For TlAgTe (Pnma), we seek the biaxial strain in the (001) plane at which the density comes to 8.35 g/cm³ within 0.01 g/cm³, using PBE calculations in VASP. Calculations are available only at -0.8, 0, +0.8 and +1.6 %, so the answer must be chosen from these settings.

At 0 %, the starting point, the result is 8.38 g/cm³. Because stretching a crystal usually lowers its density, a value that is too high calls for a move to +0.8 %. That setting gives 8.35 g/cm³. At +0.8 %, the result of 8.35 g/cm³ is close enough to 8.35 g/cm³. In total the search took two runs.